Finding the biaxial strain in the (001) plane that gives Si2GeSn (Pmm2) a chosen mean nearest-neighbour distance

This search looks for the biaxial strain in the (001) plane that gives Si2GeSn (Pmm2) a mean nearest-neighbour distance of 2.4327 Å. The tolerance is 0.0010 Å. Each run uses SevenNet-l3i5 in SevenNet 0.13.0. The search is limited to -2.4, -1.6, -0.8 and 0 %. Runs cannot be made at any other setting.

The opening run uses 0 %. It yields 2.4560 Å. The value so far is too high. It is known that stretching a crystal usually moves its atoms apart. The next setting is therefore -1.6 %. It gives 2.4407 Å. A straight line through the last two runs reaches the target at about -2.44 %. The nearest available setting is -2.4 %. It gives 2.4334 Å. The target is met. The search ends here, after three runs.